Setting the maximum zone-centre phonon frequency without LO shift of KLaCr2O6 (P4/mmm) by pressure

This section determines the pressure at which KLaCr2O6 (P4/mmm) has a maximum zone-centre phonon frequency without LO shift of 526.04 cm⁻¹, within 3.00 cm⁻¹, using PET-OMat-S in UPET. Runs are restricted to 0, 2, 4 and 8 GPa, and no intermediate settings can be computed.

The search begins at 0 GPa, which gives 512.29 cm⁻¹.

Because the opening run already used the outermost setting and came out too low, the search could move in one direction only. The next run used 2 GPa, with the result 526.98 cm⁻¹.

Since the result falls within the tolerance of the target, the search ends.